**Setting strain along [110] under uniaxial stress for a target uniaxial stress in WMoC (I-4m2)**

The question is at which strain along [110] under uniaxial stress the uniaxial stress of WMoC (I-4m2) reaches 2.86 GPa, within 0.30 GPa. Calculations with SevenNet-l3i5 in SevenNet 0.13.0 answer it. Only the settings -1.6, -0.8, +0.8 and +1.6 % are available for runs.

A first calculation at -0.8 % yields -1.42 GPa. It is known that more stretching needs more tensile stress. The value reached so far is too low. The next run therefore uses +1.6 %. Its result is 2.91 GPa. This value counts as a match for the target of 2.86 GPa. The search ends here. A value of exactly 2.86 GPa is expected near +1.572 %, by interpolation between the runs.